# Screening crystals of space group Cm for a target longitudinal speed of sound

Objective: one of 9 crystals of space group Cm with a longitudinal speed of sound of 6.05 km/s, to within 0.20 km/s. Method: PET-MAD-S 1.6 in UPET, one candidate per run.

From earlier calculations, the candidates have the following mean nearest-neighbour distances:

| candidate | mean nearest-neighbour distance (Å) |
|---|---|
| Al2GaIn2N5 | 1.95 |
| YSc3InN5 | 2.23 |
| Al4GaInN6 | 1.91 |
| Sn4Se3S5 | 2.62 |
| CsNa3Se6 | 2.68 |
| AlGa2In3P6 | 2.41 |
| InB5N6 | 1.53 |
| Cs2LiGaHF5 | 2.10 |
| Mg2Cd3Te3Se2 | 2.68 |

For crystals of space group Cm, a lower longitudinal speed of sound is mostly found together with a larger mean nearest-neighbour distance, according to earlier results. Candidates are chosen accordingly. Initial candidate: CsNa3Se6, with 2.89 km/s. The last value lies below the target. Moving to a smaller mean nearest-neighbour distance, YSc3InN5 (2.23 Å) is calculated, and 7.88 km/s is obtained. Assuming a straight line through the last two results, the target lies at a mean nearest-neighbour distance of about 2.40 Å. AlGa2In3P6 (2.41 Å) is closest and yields 5.43 km/s. We find no crystal that meets the criterion. The expected mean nearest-neighbour distance lies between 2.23 Å and 2.41 Å, as inferred from the computed values and the rule used to select candidates. None of the candidates not yet computed has a mean nearest-neighbour distance in that range. The closest computed value, 5.43 km/s, belongs to AlGa2In3P6.